**Finding a crystal with a given ionisation energy among films with (110) faces**

The aim is to find which of 12 films with (110) faces has an ionisation energy of 7.21 eV, within 0.10 eV. The ionisation energy is calculated with PBE+D3(BJ) in CP2K, one candidate at a time. The calculations start from structures that had previously been relaxed with PBE. For each candidate, the band gap has been computed before. The following table lists these values.

```
candidate         crystal structure                     film  band gap (eV)
CsKSnCl6(110)                 F-43m                   14.9 Å           2.58
InP(110)                zinc blende                    8.4 Å           1.22
GaN(110)                zinc blende                    6.4 Å           1.50
SiO2(110)                    C222_1                    4.4 Å           5.78
Ba2S3(110)                   I4_1md                    6.5 Å           1.69
Ga5Sb3As2(110)                    –  11 Å, As at the surface           0.36
Tl2AsP(110)                       –    9 Å, P at the surface           0.35
Al2O3(110)                     C2/m                    5.7 Å           3.88
Al3PN2(110)                  Cmc2_1                   10.1 Å           2.20
Li5Zn7In2P7(110)                  –  14 Å, In at the surface           0.85
Na6Ca2HgO6(110)                   –   7 Å, Ca at the surface           0.70
Li5Zn7Cu2P7(110)                  –  14 Å, Cu at the surface           0.56
```

The search is guided by a trend seen in earlier results for films with (110) faces, where a larger band gap mostly comes with a higher ionisation energy.

1. Starting with Ba2S3(110), we obtain 4.00 eV.
2. Since the last result is too low, Al2O3(110) is chosen next for its larger band gap of 3.88 eV. The calculation gives 7.25 eV.

This crystal meets the requirement, and the search is complete after two runs.